## Pressure needed for the target density of Ta2O5 (I4/mmm)

The task is to find the pressure giving Ta2O5 (I4/mmm) a density of 5.431 g/cm³, to within 0.010 g/cm³. Runs are done with PBE in GPAW. Runs are possible only at 0, 1.5, 3, 4.5 and 6 GPa.

Starting at 4.5 GPa gives 5.606 g/cm³. It is known that pressure raises the density. With the value too high, the next setting is 3 GPa, and it gives 5.550 g/cm³. By a straight line through the last two points, the target lies near -0.2 GPa. At 0 GPa, the closest available, the result is 5.436 g/cm³. The target, 5.431 g/cm³, is met within tolerance. Search complete.